At what share of O replaced by S does the density of states near the Fermi level of WMoO4 (Cmmm) reach 0.32 states/eV per atom, to within 0.01 states/eV per atom? We answer this with calculations using revTPSS in VASP. It should be borne in mind that the atomic positions and cell shapes come from a prior relaxation with r2SCAN. We are restricted to the settings 0, 25, 50, 75 and 100 %, since runs are possible at these and at no others.

The opening run is made at 75 %, and it returns 0.55 states/eV per atom. The value is above the target. One run alone does not show the direction to move in, so we try 25 % next and obtain 0.42 states/eV per atom.

The direction was correct but the distance too small, so 0 % comes next, giving 0.32 states/eV per atom. This meets the target of 0.32 states/eV per atom within the tolerance, and the search ends after three runs.